### A target volume per atom among crystals of space group R-3m

Using PBE in GPAW, we go through 10 crystals of space group R-3m one at a time, looking for a volume per atom of 10.215 Å³ within 0.700 Å³.

Here are the candidates with their known mean atomic mass:

<table>
<tr><th>candidate</th><th>mean atomic mass (u)</th></tr>
<tr><td>HgSnSe2</td><td>119</td></tr>
<tr><td>CoPdSe2</td><td>81</td></tr>
<tr><td>KLuS2</td><td>70</td></tr>
<tr><td>CdPbSe2</td><td>119</td></tr>
<tr><td>Ba5Al9</td><td>66</td></tr>
<tr><td>Li2ScTaCo4</td><td>59</td></tr>
<tr><td>Si2Ge3SnN8</td><td>36</td></tr>
<tr><td>CoCu</td><td>61</td></tr>
<tr><td>Rb4Au7Sn2</td><td>151</td></tr>
<tr><td>NaYF4</td><td>31</td></tr>
</table>

We can use a trend from earlier results. For crystals of space group R-3m, the volume per atom is mostly larger where the mean atomic mass is higher. First up is HgSnSe2, with a volume per atom of 25.854 Å³. Since the result is above the target, we pick Si2Ge3SnN8, with a lower mean atomic mass of 36 u. Result: 10.178 Å³. That matches 10.215 Å³ within the tolerance, so this crystal is our answer.